We had 13 crystals that contain copper and wanted one with a minimum optical phonon frequency of 134.7 cm⁻¹, give or take 4.0 cm⁻¹. Each candidate took its own r2SCAN calculation in GPAW, one after the other. Here is the volume per atom for each candidate, as known from earlier calculations.

```
candidate    structure  volume per atom (Å³)
CuSn         NiAs type                18.650
ZnCuAgSnS4         I-4                21.318
Cu2ZnSnSe4       I-42m                23.127
Cu3Pt2           P-3m1                15.131
AlCuPt2         P4/mmm                13.859
CaCuSb        P6_3/mmc                23.417
AlCuAgPd         F-43m                14.367
ZnCu2           I4/mmm                12.211
GaCuHg2Te4         I-4                31.087
Ti3Cu       Cu3Au type                15.534
HfCu2P2          P-3m1                15.311
Cu3Au       Cu3Au type                13.210
Cu3Pt       Cu3Au type                12.629
```

For crystals that contain copper, earlier results suggested that when the volume per atom was larger, the minimum optical phonon frequency was mostly lower. That steered the choice.

We started with HfCu2P2, which gave 109.3 cm⁻¹. Since the result was below the target, we moved to a smaller volume per atom and took ZnCu2 (12.211 Å³), which gave 187.6 cm⁻¹. Going by a straight line through the two latest results, we wanted a volume per atom near 14.305 Å³. That pointed to AlCuAgPd, with 14.367 Å³, which gave 133.4 cm⁻¹. So this crystal was the one, and the search ended.